This search goes through 13 crystals that contain germanium to find one with a volume per atom of 14.05 Å³ within 0.40 Å³. The calculations use PBE+U in VASP 6.6.1, one crystal at a time.

To guide the choice, the table below gives the known mean atomic mass of every candidate.

\begin{tabular}{lr}
\hline
candidate & mean atomic mass (u) \\
\hline
Gd3Ni6Ge2 (Im-3m) & 88 \\
VGe2O4 (P4\_2/mbc) & 37 \\
GePb2O6 (C222) & 65 \\
Gd3Ga5Pt2Ge4 (Immm) & 107 \\
EuTcGe (Pnma) & 107 \\
Gd2Al3Ge4 (Cmce) & 76 \\
Eu2Co4Si3Ge (P4mm) & 70 \\
Rb2Co2Ge2O7 (P-31m) & 42 \\
LiNiGeO4 (Cmcm) & 29 \\
Ni2Ge2O7 (C2/m) & 34 \\
Ba3FeGe5O14 (P1) & 46 \\
Gd2BeGe3 (Fmmm) & 90 \\
KCoGe3O8 (C2) & 34 \\
\hline
\end{tabular}

Since earlier results for crystals that contain germanium show that a higher mean atomic mass mostly goes with a larger volume per atom, the mean atomic mass serves as a guide in this search.

We start with Eu2Co4Si3Ge, which gives 16.27 Å³.

This is too high, so a crystal with a lower mean atomic mass is next: Ba3FeGe5O14, whose mean atomic mass is 46 u. It gives 15.09 Å³.

The result lies above the target. We therefore move to a lower mean atomic mass and calculate VGe2O4 (37 u), which yields 14.04 Å³.

It matches the target of 14.05 Å³ within the tolerance, and the search stops after three runs.